### Finding a wanted minimum direct gap among films that contain sulfur

The search covers 15 films that contain sulfur. The goal is a minimum direct gap of 3.2 eV within 0.1 eV, calculated for each candidate in turn with PBEsol in GPAW. The following table shows, for each candidate, the mean nearest-neighbour distance that earlier calculations report.

| candidate | crystal structure | film | mean nearest-neighbour distance (Å) |
|---|---|---|---|
| PbS(11-20) | NiAs type | 12.2 Å | 2.78 |
| Ba2Li2CS(11-20) | P-6m2 | 8.3 Å | 2.41 |
| BaS2(001) | Cmcm | 15.0 Å | 2.46 |
| CdHgS2(100) | Pmn2_1 | 8.3 Å | 2.47 |
| Ag2S(010) | Cmcm | 10.4 Å | 2.40 |
| ZnBeTeS(010) | Cm | 3.9 Å | 2.17 |
| Na4SnS4(001) | P-42_1c | 6.9 Å | 2.57 |
| K3Na2Bi5S10(11-20) | – | 10 Å, Na at the surface | 2.77 |
| BaMoS4(001) | I4_1/a | 16.2 Å | 2.35 |
| GeSnTeS(11-20) | R3m | 4.1 Å | 2.56 |
| Li2LuBiS4(010) | C2/m | 5.8 Å | 2.55 |
| LiAlS2(11-20) | R3m | 9.4 Å | 2.23 |
| Pb3SeS2(10-10) | P-3m1 | 3.7 Å | 2.63 |
| MgZn2CdS4(11-20) | P3m1 | 3.9 Å | 2.28 |
| GaCuS2(110) | I-42d | 9.4 Å | 2.25 |

For films that contain sulfur, previous calculations show that mean nearest-neighbour distance and minimum direct gap mostly move in opposite directions. A larger mean nearest-neighbour distance thus points to a smaller minimum direct gap, and we choose accordingly.

First you compute Na4SnS4(001) and get 2.1 eV. Since the value falls short of the target, BaMoS4(001) comes next, with a smaller mean nearest-neighbour distance of 2.35 Å. It gives 1.1 eV. The rule of thumb fails for BaMoS4(001), whose result lies further from the target. Other factors besides the mean nearest-neighbour distance matter, and the search continues. To raise the value, you take ZnBeTeS(010), with a smaller mean nearest-neighbour distance (2.17 Å), and obtain 3.2 eV. The value is close enough to 3.2 eV, so this crystal is the answer.